The thickness of a film with (010) faces at which the density of states near the Fermi level of WP2 (Cmc2_1) reaches 0.38 states/eV per atom, within 0.02 states/eV per atom, was determined from PBE calculations performed with GPAW. The search is limited to the values 5.6, 11.2, 16.8 and 22.4 Å, at which calculations can be performed.

A first run at 5.6 Å gave 0.78 states/eV per atom. The first run sat at the edge of the available settings and exceeded the target. The search therefore moved inward to 16.8 Å, where the result was 0.32 states/eV per atom.

As the results at 5.6 Å and 16.8 Å enclose the target, the next calculation was carried out at 11.2 Å, which gave 0.38 states/eV per atom. The deviation from the target of 0.38 states/eV per atom is smaller than the tolerance, and the search was stopped at this point.

The table below gives all of the preceding runs, arranged in the order of their execution.

| thickness (Å) | DOS within 0.2 eV of the Fermi level (states/eV per atom) |
|---|---|
| 5.6 | 0.78 |
| 16.8 | 0.32 |
| 11.2 | 0.38 |